Finding the pressure that gives Sc3InB (Pm-3m) a set density

The question is which pressure brings the density of Sc3InB (Pm-3m) to 4.35 g/cm³, within 0.03 g/cm³. Each run uses r2SCAN in GPAW 26.7.0. Only the settings 0, 3, 6 and 12 GPa are available for runs.

At 0 GPa, the result is 4.22 g/cm³.

It is known that pressure raises the density. With the current value too low, the next setting is 3 GPa, giving 4.37 g/cm³. That meets the target of 4.35 g/cm³ within tolerance. The search stops here, after two runs.